Progress report: searching crystals of space group Pmmm for a chosen shear modulus

Which of the 12 crystals of space group Pmmm reaches a shear modulus of 13.59 GPa, within 3.00 GPa? We answer this by calculating candidates one at a time with PBE in CP2K 2026.2.

Below are the values of formation energy for all candidates, as obtained in earlier calculations.

| candidate | formation energy (eV/atom) |
|---|---|
| ZrTaSi2 | -0.3698 |
| HfSiGeSnO8 | -2.0895 |
| CsPbI2Cl | -1.2890 |
| Cs2Ge2I3Br3 | -1.0943 |
| HfVSi2 | -0.3211 |
| Cs2Pb2I3Br3 | -1.2896 |
| SnPb3Se2S2 | -0.5137 |
| TiVSi2 | -0.4150 |
| VWSi2 | -0.0725 |
| ZrTaGe2 | -0.2867 |
| VMoSi2 | -0.1678 |
| Ti3NbSi2Ge2 | -0.4371 |

Within crystals of space group Pmmm, earlier results link a higher formation energy to a higher shear modulus in most cases. This relation shapes the choice of candidates.

The search begins with TiVSi2, with a shear modulus of 56.58 GPa. The target lies lower, so we went to a crystal with a lower formation energy: CsPbI2Cl, at -1.2890 eV/atom, which gives 3.94 GPa. From a linear estimate through the last two points, the target corresponds to a formation energy near -1.1288 eV/atom. The closest candidate left is Cs2Ge2I3Br3, at -1.0943 eV/atom, which yields 11.60 GPa. This crystal is the one we were looking for, so the search stops here.